**Finding the biaxial strain in the (001) plane that gives Fe2CoNi (P4/mmm) a chosen density**

For Fe2CoNi (P4/mmm), I searched for the biaxial strain in the (001) plane that gives a density of 8.387 g/cm³ within 0.006 g/cm³, using calculations with EAM in LAMMPS 22 Jul 2025. The settings available to me were -2, -1, 0, +1 and +2 %, and no others.

My first run, at 0 %, gave 8.313 g/cm³.

Because stretching a crystal usually lowers its density, and my value was too low, I tried −1 % next and obtained 8.346 g/cm³.

I drew a straight line through my last two results, which crosses the target near −2.2 %. The nearest setting available was −2 %, giving 8.384 g/cm³.

That is close enough to the target of 8.387 g/cm³, and the search ended after three runs.